Search for the biaxial strain in the (111) plane at which SiC (zinc blende) reaches a given birefringence

Goal: a birefringence of -0.018 for SiC (zinc blende), within 0.003, by varying the biaxial strain in the (111) plane. All runs use AM05 in VASP. The available settings are -1, 0, +1 and +2 %. Runs at other settings are not possible.

The first run, at 0 %, gives 0.000.

To find the direction from a result that is too high, a second run is made at +1 %, giving -0.017.

This meets the target -0.018 within the tolerance. The search ends here, after two runs.